The question is at which pressure the change in volume per atom of ReMoP2Cl2 (P-6m2) reaches -3.0 %, within 0.2 %. We answer it with PBE+D3(BJ) calculations in the unnamed plane-wave code. Only 1, 2, 3 and 4 GPa are possible settings for a run here.

Run one, at 1 GPa: -1.5 %. The first run used an end of the available range and gave a value above the target. Only settings on one side remain, so 2 GPa is run next. It gives -2.9 %. This is close enough to -3.0 %, within the tolerance. The search ends after two runs.